Our target is a shear modulus of 20.1 GPa, with a tolerance of 0.5 GPa, somewhere among 9 crystals of space group Immm that contain selenium. We calculate the candidates one by one with PET-MAD-S 1.6 in UPET.

Earlier calculations give the formation energy of each candidate, listed in the table below.

| candidate | formation energy (eV/atom) |
|---|---|
| Y3SeS2 | -2.2059 |
| Pb5Se4S | -0.6862 |
| MgHg2TeSe2 | -0.4553 |
| Sn3Se2S | -0.4153 |
| GaIn2Te2Se | -0.3842 |
| Pb3Se2S | -0.6877 |
| GaIn2Se3 | -0.4932 |
| Hg2PbTeSe2 | -0.2550 |
| Cd7Se5S2 | -0.6802 |

Earlier results for crystals of space group Immm that contain selenium show that those with a higher formation energy mostly have a lower shear modulus. This guides which candidate to try next.

We start with Pb3Se2S, which gives 23.7 GPa. The result is above the target. We move to a crystal with a higher formation energy, Sn3Se2S at -0.4153 eV/atom, and obtain 15.9 GPa. A linear estimate based on the last two results points to a formation energy of about -0.5620 eV/atom. The nearest candidate still available is GaIn2Se3, with -0.4932 eV/atom. It gives 22.7 GPa. The target lies below this result, so the search continues with MgHg2TeSe2, which has a higher formation energy of -0.4553 eV/atom. It yields 19.9 GPa. This is the crystal the search was looking for.